The question is at which biaxial strain in the (0001) plane the density of Ti3Co3Si2Ge (P-62m) reaches 6.29 g/cm³, within 0.01 g/cm³. I answered it with PBE calculations in GPAW 26.7.0. The choice is limited to -1.6, -0.8, 0, +0.8 and +1.6 %, so any answer has to be one of those.

At 0 % the result is 6.23 g/cm³. The value so far is too low. Since stretching a crystal usually lowers its density, the next setting to try is −1.6 %, and that gives 6.34 g/cm³. Drawing a straight line through the last two points puts the target near −0.87 %. The closest setting I can use is −0.8 %, and it gives 6.29 g/cm³. That meets the target within the tolerance, and the search ends here.